At which biaxial strain in the (10-10) plane does the mean nearest-neighbour distance of Si3N4 (P6_3/m) reach 1.717 Å, within 0.001 Å? We answer this with PBEsol calculations in the unnamed plane-wave code. Only -2.4, -1.6, -0.8 and 0 % can be chosen as settings for a run.

The starting run at 0 % comes out at 1.736 Å.

The value so far is too high. Since stretching a crystal usually moves its atoms apart, the next run uses -0.8 %, which gives 1.730 Å.

The linear estimate from the two latest results is about -2.53 %. The closest setting to that is -2.4 %, which gives 1.717 Å.

Since this lies within the tolerance, we stop here.